Task: find the biaxial strain in the (0001) plane at which the minimum direct gap of Li2TaNbO6 (R3) reaches 5.448 eV, within 0.005 eV. Calculations with HSE06@PBE in GPAW answer this. Before these calculations, all structures had been relaxed with PBE. Runs are possible only at -2, -1, 0, +1 and +2 %.

Starting at 0 % yields 5.476 eV. The value exceeds the target. To find the direction, a second run is made at +1 %. Result: 5.447 eV. Close enough to 5.448 eV. The search stops after two runs.